Target film height for NbTe2 (single layer) and the biaxial strain in its plane that yields it

For NbTe2 (single layer), the biaxial strain in its plane is changed until the film height comes to 3.65 Å, within 0.01 Å. Method: PBE. Program: ABINIT. Runs are available only at -1.2, 0, +1.2 and +2.4 %.

At 0 %, the first run gives 3.69 Å.
The result is too high. One point does not give a direction. So the next run is at −1.2 %, giving 3.72 Å.
The last two runs, joined by a straight line, point to about +1.6 %. The closest available setting is +1.2 %, which gives 3.65 Å.
That is close enough to 3.65 Å. Search done after three runs.